Screening crystals of space group P-3m1 by maximum zone-centre phonon frequency without LO shift

Our target is a maximum zone-centre phonon frequency without LO shift of 639 cm⁻¹, with a tolerance of 20 cm⁻¹, somewhere among 15 crystals of space group P-3m1. We calculate the candidates one by one with r2SCAN in the unnamed plane-wave code.

Earlier calculations give the volume per atom of each candidate, listed in the table below.

```
candidate	volume per atom (Å³)
CuRh	12.84
SrCd2Sb2	30.80
HfNb2CN2	11.28
LiAuB2C2	10.88
Ti2RuC2N	9.84
Ta2NbC3	11.16
TiTaN2	10.29
Al2CuRu3	13.05
W2Mo	15.82
Mg3P2	19.44
Mg3Sb2	26.18
Nb4Si2CN	13.82
Hg2SnS3	21.89
Mg3As2	21.17
Cu3IBr2	20.61
```

In earlier results for crystals of space group P-3m1, the maximum zone-centre phonon frequency without LO shift has mostly been lower where the volume per atom is larger, so the volume per atom serves as a guide for picking candidates.

We start with LiAuB2C2, which gives 786 cm⁻¹.

That is too high, so the next candidate has a larger volume per atom: W2Mo, with 15.82 Å³. It gives 232 cm⁻¹.

A linear estimate based on the last two results points to a volume per atom of about 12.19 Å³. The nearest candidate still available is CuRh, with 12.84 Å³. It gives 253 cm⁻¹.

That is too low, so the next candidate has a smaller volume per atom: Ta2NbC3, with 11.16 Å³. It gives 664 cm⁻¹.

Fitting a straight line to the last two results places the target at a volume per atom of about 11.26 Å³. HfNb2CN2, at 11.28 Å³, is the closest of those left, and its result is 655 cm⁻¹.

That settles it after five runs: this crystal is the one we were looking for.